Thickness of a film with (110) faces needed for a chosen minimum direct gap in MgHgTe2 (I-42d)

Which thickness of a film with (110) faces brings the minimum direct gap of MgHgTe2 (I-42d) to 1.49 eV within 0.01 eV? Runs with N12 in VASP 6.6.1 answer this. The search is limited to 6.8, 9.1, 11.4 and 13.7 Å. Runs at other settings are not possible.

A first calculation at 11.4 Å returns 1.37 eV.

Below target. With only one run the direction is unclear, so we test 9.1 Å, which gives 1.49 eV. That is close enough to 1.49 eV. The search stops after two runs.